Which of these 9 crystals of space group R-3m has a volume per atom of 13.072 Å³, within 0.100 Å³? We calculate the volume per atom for one candidate at a time, using EAM in LAMMPS.

The table below lists the mean atomic mass of each candidate, which we already know.

\begin{tabular}{lr}
\hline
candidate & mean atomic mass (u) \\
\hline
Ni6Pt & 78.2 \\
Al2Co2Cu & 47.1 \\
Al2Cu3Pt3 & 103.7 \\
Zr2Co3Ni & 69.7 \\
Co5Ag2 & 72.9 \\
Pd4Mo & 104.3 \\
CoPd6Pt & 111.6 \\
Co3Pd2 & 77.9 \\
TiW & 115.9 \\
\hline
\end{tabular}

We can use a trend seen in earlier results for crystals of space group R-3m. Those with a higher mean atomic mass mostly have a larger volume per atom, which tells us where to look.

1. The first candidate is CoPd6Pt, which gives 14.663 Å³.
2. The value is above the target. We move to a lower mean atomic mass and pick Ni6Pt, with 78.2 u, which gives 11.434 Å³.
3. The value is below the target. We move to a higher mean atomic mass and pick Al2Cu3Pt3, with 103.7 u, which gives 13.129 Å³.

That is the crystal we wanted. The search ends here.